We search for the strain along [100] under uniaxial stress that brings the density of GaInP2 (Pmn2_1) to 4.49 g/cm³, with a tolerance of 0.01 g/cm³. Each run uses MACE-MPA-0+D3(BJ) in MACE. Only the settings -2, -1, 0, +1 and +2 % are available for runs.

The first run, at 0 %, gives 4.44 g/cm³. It is known that stretching a crystal usually lowers its density. The value so far is too low, so the next run uses -2 %, with a result of 4.49 g/cm³. This meets the target of 4.49 g/cm³ within the tolerance, and the search stops.